Tuning the density of AlP (NiAs type) by share of Al replaced by In

This section records a search for the share of Al replaced by In at which the density of AlP (NiAs type) equals 3.06 g/cm³ to within 0.10 g/cm³. All runs used r2SCAN in VASP 6.6.1. I can only run the calculation at the following settings: 0, 12.5, 62.5, 75 and 100 %.

I started at 12.5 %, which gives 3.44 g/cm³.

The value is too high. With a single run the direction is not yet clear, so I tried 0 % next, which gives 3.02 g/cm³.

That result lies close enough to the target of 3.06 g/cm³, and the search stops after two runs.

From an interpolation between the runs, I estimate that exactly 3.06 g/cm³ is reached near 1.2 %.